## Tuning the strain normal to the plane of K2BrCl (R-3m) by biaxial strain in the (0001) plane

The question is at which biaxial strain in the (0001) plane the strain normal to the plane of K2BrCl (R-3m) reaches -0.8 %, within 0.2 %. Calculations with MACE-MPA-0 in MACE 0.3.16 answer it. Runs are available only at -1.6, -0.8, +0.8 and +1.6 %.

Starting at +1.6 %, the calculation gives -1.5 %. So far the result is too low. Because a crystal that is stretched in a plane usually gets thinner across it, the search moved to +0.8 %. That run gave -0.7 %. This value lies close enough to the target of -0.8 %. The search is complete.